**Defect formation energy among lead vacancies**

Among 11 lead vacancies, which one has a defect formation energy of 3.930 eV, within 0.090 eV? Calculations with PBE in VASP check one candidate at a time.

Each candidate has a known outward shift of the neighbours from earlier calculations. See the table.

\begin{tabular}{lrrr}
\hline
candidate & crystal structure & defect & mean outward shift of neighbours (Å) \\
\hline
Sn2Pb3SeS4 & Cm & Pb vacancy (site 2 of 3), cell of 29 atoms & 0.17 \\
GePb & zinc blende & Pb vacancy, cell of 31 atoms & -0.93 \\
CdPbTeSe & R3m & Pb vacancy, −0.5\% biaxial strain in the (0001) plane, cell of 27 atoms & 0.10 \\
TiPbSO2 & P4mm & Pb vacancy, cell of 29 atoms & 0.16 \\
AgPb & CsCl type & Pb vacancy, cell of 31 atoms & -0.54 \\
CdPb5TeS5 & Cm & Pb vacancy (site 5 of 5), cell of 23 atoms & 0.19 \\
Na2MgPb & P6\_3/mmc & Pb vacancy, cell of 31 atoms & -0.07 \\
ZrTiPb2O6 & P4mm & Pb vacancy, cell of 29 atoms & 0.30 \\
SnPb2SeS2 & P3m1 & Pb vacancy (next to 3 S and 3 Se), cell of 23 atoms & 0.21 \\
TiPbSb2 & R3m & Pb vacancy, cell of 27 atoms & -0.39 \\
PbTe & rock salt & Pb vacancy, cell of 31 atoms & 0.03 \\
\hline
\end{tabular}

The rule for lead vacancies is simple. A larger outward shift of the neighbours mostly comes with a higher defect formation energy. So outward shift of the neighbours guides the search.

1. The Pb vacancy in AgPb is calculated first. Its defect formation energy is 0.611 eV.
2. The value is too low. A larger outward shift of the neighbours should help, so we try the Pb vacancy in ZrTiPb2O6 (0.30 Å). It gives 3.977 eV.

This is the crystal we were looking for.